The question here is at which strain along [001] under uniaxial stress the volume per atom of Cd2SeS (P-4m2) reaches 26.104 Å³, within 0.020 Å³. I answered it with Stillinger-Weber calculations in LAMMPS. Keep in mind that we can run it at -1, 0, +1 and +2 %, and at no other setting.

At 0 %, the first calculation gave 26.231 Å³. Up to now the value is too high. It is known that stretching a crystal usually gives it more volume. Following that, the search moves on to −1 %, where the result is 26.116 Å³. That meets the target within the tolerance, so there was no need to go further. In all, the search used two runs.